**Searching for a wanted density of states near the Fermi level across crystals that contain iridium**

Here we search among 11 crystals that contain iridium for a density of states near the Fermi level of 0.69 states/eV per atom. A result within 0.03 states/eV per atom counts as a match. We calculate the candidates one after another with PBEsol in GPAW.

To guide the search, we can use the mean atomic mass, which is known for all candidates. Here it is:

| candidate | structure | mean atomic mass (u) |
|---|---|---|
| CoIr2 | C2/c | 147.8 |
| V3Ir | Pm-3n | 86.3 |
| Co2PtIrSi4 | Pm | 77.2 |
| Nb2Co5Ir | Amm2 | 84.1 |
| Al3Pt4Ir | P3m1 | 131.7 |
| Sc2V2CuIr | P4/mmm | 74.6 |
| GaCu2Ir | Heusler | 97.3 |
| Pd2IrRuGe2 | P-6m2 | 108.6 |
| TiIrSi4 | R-3m | 58.7 |
| ScIr3 | Cu3Au type | 155.4 |
| TaCo3Ir3Mo | Amm2 | 128.8 |

Among crystals that contain iridium, a higher mean atomic mass mostly goes together with a higher density of states near the Fermi level, as earlier results show. This gives us a useful hint for choosing the next candidate.

First we take TiIrSi4, for which the density of states near the Fermi level is 0.37 states/eV per atom. Too low, so next comes GaCu2Ir with a higher mean atomic mass of 97.3 u, giving 0.45 states/eV per atom. Since the value is too low, a crystal with a higher mean atomic mass is chosen next. This is TaCo3Ir3Mo, with 128.8 u, and it gives 0.71 states/eV per atom. This falls within the tolerance, so the search is complete after three runs, and this crystal is our answer.